At what number of layers does Ga2TeSe (P6_3mc) reach a band gap of 0.5 eV, within 0.1 eV? I worked it out with PBE+D3 calculations in SIESTA. The structures were relaxed beforehand with r2SCAN+D3(BJ), not with the method used for these values. The only settings I can do runs at are 1, 2, 3 and 4 layers.

First I tried 2 layers. That gives 1.1 eV.
The value is above the target, and with a single point I can't tell the direction, so I tried 4 layers next, which gives 0.4 eV.
This one is on target: 4 layers gives 0.4 eV. In total I needed two runs.